# Finding the biaxial strain in the (100) plane that gives ZnAgPt2 (Pmmm) the wanted density

For ZnAgPt2 (Pmmm), we search for the biaxial strain in the (100) plane that gives a density of 15.35 g/cm³ within 0.03 g/cm³, calculating each setting with r2SCAN in the unnamed code. Keep in mind that calculations are available only at -2, -1, 0, +1 and +2 %, so the answer has to be one of these settings.

At +2 %, the first calculation yields 15.02 g/cm³. So far the result is too low. Recall that stretching a crystal usually lowers its density. Following that, we try +1 % next and obtain 15.20 g/cm³. From the last two runs, a linear estimate gives roughly +0.2 %. The closest available choice is 0 %, where we find 15.36 g/cm³. The result lies within the tolerance, and we are done.